The band gap of NaMnO2 (P-1) is to reach 1.249 eV within 0.006 eV. The biaxial strain in the (001) plane needed is found by calculations with LDA in CP2K. Before these calculations, all structures were relaxed with PBEsol. Calculations can be run at -3.6, -2.4, -1.2 and 0 % and at no other settings.

At 0 % the value is 1.330 eV. -1.2 % is tried next, as the first run, made at the outermost setting, came out too high and left settings on one side only. Result: 1.294 eV. The last two runs, joined by a straight line, put the target near -2.7 %. At -2.4 %, the closest setting available: 1.252 eV. That matches 1.249 eV within tolerance, and the search stops here, after three runs.